**How the density of Pb4Bi4Te5Se5 (Pm) depends on biaxial strain in the (001) plane**

I ran rev-vdW-DF2 in Quantum ESPRESSO 7.5 to find the biaxial strain in the (001) plane at which Pb4Bi4Te5Se5 (Pm) reaches a density of 7.683 g/cm³. The tolerance was 0.008 g/cm³. At the moment the only settings I can compute are 0, +0.8, +1.6 and +2.4 %.

Starting at +0.8 %, I got 7.783 g/cm³.

The current value is too high. The relevant fact here is that stretching a crystal usually lowers its density. Following it, the next setting is +2.4 %. That run gives 7.682 g/cm³.

This one is within the tolerance. The search is finished.